### Finding the thickness of a film with (11-20) faces that gives NbN (WC type) the wanted density of states near the Fermi level

This page tracks a search: what thickness of a film with (11-20) faces brings the density of states near the Fermi level of NbN (WC type) to 0.586 states/eV per atom, to within 0.005 states/eV per atom? The calculations use LDA in Quantum ESPRESSO. The crystal structures used here are relaxed beforehand with PBE. We can run the calculations only at 4.4, 5.9, 7.4 and 8.9 Å.

We begin with 5.9 Å, which gives 0.650 states/eV per atom.
Since the value is too high and one point gives no direction, we add a run at 4.4 Å, which yields 0.866 states/eV per atom.
That step takes us away from the target, so we go the other way, to 7.4 Å, and obtain 0.589 states/eV per atom.
This meets the target of 0.586 states/eV per atom within the tolerance, which ends the search after three runs.